The search covers 11 crystals that contain zinc, looking for a maximum zone-centre phonon frequency without LO shift of 715.9 cm⁻¹ within 20.0 cm⁻¹. I calculated the maximum zone-centre phonon frequency without LO shift for one candidate at a time, with PET-OMat-S+D3(BJ) in UPET.

From earlier calculations, the bulk modulus of each candidate is already known:

| candidate | structure | bulk modulus (GPa) |
|---|---|---|
| Zn2GeSnN4 | Pc | 154.0 |
| MgZnO2 | P3m1 | 125.5 |
| Zn2HgS3 | R3m | 68.1 |
| Zn3CdSeS3 | R3m | 67.8 |
| ZnCdCl4 | C2/m | 22.2 |
| Zn3HgSe4 | P3m1 | 57.1 |
| ZnCdCl4 | P2/m | 22.4 |
| ZnSe | zinc blende | 63.0 |
| Zn4TeSe2S | P-42m | 60.7 |
| Zn3TeSe2 | I-4m2 | 57.1 |
| ZnGeN2 | R3m | 149.1 |

The choice is guided by earlier results for crystals that contain zinc: in those, a higher bulk modulus mostly came with a higher maximum zone-centre phonon frequency without LO shift.

The search begins with Zn4TeSe2S. Its maximum zone-centre phonon frequency without LO shift is 275.2 cm⁻¹.

The result is below the target. I therefore moved to a crystal with a higher bulk modulus, namely Zn2GeSnN4 (154.0 GPa), which gives 702.8 cm⁻¹.

This is close enough to the target of 715.9 cm⁻¹, so the search ends here, after two runs.